The target is a band gap of 3.67 eV for GaAl3N4 (Cm). A deviation of up to 0.01 eV is acceptable. We change the biaxial strain in the (001) plane and calculate with PBE+D3 in CP2K 2026.2. Only the following settings can be chosen for a run: -1, -0.5, 0, +0.5 and +1 %.

At -0.5 %, the first calculation yields 3.63 eV. This value is too low. One run does not tell us which way to go. So we make a second run at 0 %, which gives 3.58 eV.

A straight line through the two latest points crosses the target at roughly -0.90 %. So we go to -1 %, the nearest setting. This gives 3.67 eV. We have hit the target within the tolerance. The search is over.